I search 8 elemental crystals for a bulk modulus of 125 GPa ± 8 GPa, calculating one candidate after another with LDA in the unnamed code. Earlier calculations supply the following volumes per atom for the candidates.

| candidate | volume per atom (Å³) |
|---|---|
| Ni (P6_3/mmc) | 10.04 |
| Ti (bcc) | 15.85 |
| Hf (P6/mmm) | 20.63 |
| Si (Fmmm) | 14.77 |
| Co (P6_3/mmc) | 9.63 |
| Ir (P6_3/mmc) | 13.88 |
| Ge (P6_3/mmc) | 22.16 |
| Pt (P6_3/mmc) | 14.82 |

Guide for the choice: in earlier results for elemental crystals, crystals with a larger volume per atom have mostly had a lower bulk modulus.

1. I start with Ni, which gives 252 GPa.
2. The result is above the target. Next is Pt, whose volume per atom is larger at 14.82 Å³. It gives 299 GPa.
3. Pt moved the result further from the target, so the volume per atom alone is not a reliable guide. Being too high, this led us to a candidate with a larger volume per atom, namely Ge (22.16 Å³), for which the calculation gives 72 GPa.
4. The linear estimate from the last two runs is a volume per atom near 20.45 Å³. The closest remaining candidate is Hf, at 20.63 Å³. It gives 122 GPa.

That puts it within the tolerance of the target, so this is the crystal sought, found after four runs.